Among 11 crystals of space group Fm-3m that contain fluorine, one with a mean nearest-neighbour distance of 1.8484 Å to within 0.0200 Å was sought. Candidates were calculated one at a time with PBEsol in the unnamed plane-wave code. The mean atomic mass is already known for every candidate and is listed below.

\begin{tabular}{lr}
\hline
candidate & mean atomic mass (u) \\
\hline
CoSnF6 & 36.45 \\
CaSiF6 & 22.77 \\
Cs2SnF6 & 55.39 \\
ZrNiF6 & 32.99 \\
Cs2SiF6 & 45.32 \\
ZrMnF6 & 32.52 \\
Cs2GeF6 & 50.27 \\
Cs2InAgF6 & 60.25 \\
SrMnF6 & 32.07 \\
BaMnF6 & 38.28 \\
CaMnF6 & 26.13 \\
\hline
\end{tabular}

The choice of candidates was guided by earlier results for crystals of space group Fm-3m that contain fluorine, in which those with a higher mean atomic mass mostly show a larger mean nearest-neighbour distance.

Calculation starts with Cs2SiF6, which gives 2.0328 Å. Too high. A crystal with a lower mean atomic mass is chosen, ZrMnF6 (32.52 u), and gives 2.0205 Å. As the value is above the target, CaSiF6 is chosen next for its lower mean atomic mass of 22.77 u, and it gives 1.7652 Å. Next, CaMnF6 is chosen, since its mean atomic mass of 26.13 u lies nearest to 25.95 u, where a straight line through the last two results meets the target. It gives 1.8573 Å. Thus CaMnF6 is the crystal sought, with 1.8573 Å, found in four runs.